Calculations with PBEsol in VASP 6.6.1 determine the change in volume per atom of 10 phosphorus-doped crystals, one at a time, until one comes to 4.505 %, within 0.200 %. Earlier calculations give the distance to the site's neighbours for every candidate, as listed below.

```
candidate	crystal structure	defect	mean distance to neighbours (Å)
RuSi	P2_13	P-doped, cell of 32 atoms	2.708
Al2O3	R-3	P-doped, cell of 40 atoms	2.306
InAs	zinc blende	P-doped, cell of 32 atoms	2.567
Ti2N	I4_1/amd	P-doped, cell of 30 atoms	2.251
C	diamond	P-doped, cell of 32 atoms	1.719
Mg2Zn2Te3Se	Pm	P-doped, +2% biaxial strain in the (001) plane, cell of 32 atoms	2.430
LiGaS2	P-3m1	P-doped, cell of 36 atoms	2.536
Al2InAs3	C222	P-doped, cell of 24 atoms	2.441
GaInAsN	P3m1	P-doped, cell of 32 atoms	2.427
TaMoN2	P3m1	P-doped, cell of 32 atoms	2.321
```

Earlier results for phosphorus-doped crystals show that those with a larger distance to the site's neighbours mostly have a smaller change in volume per atom. This trend guided the choice of candidates.

1. A first calculation for P-doped GaInAsN yields −0.763 %.
2. With the value too low, the next candidate is P-doped C, with a smaller distance to the site's neighbours (1.719 Å). It yields 4.644 %.

This crystal satisfies the target, and no further candidates are needed.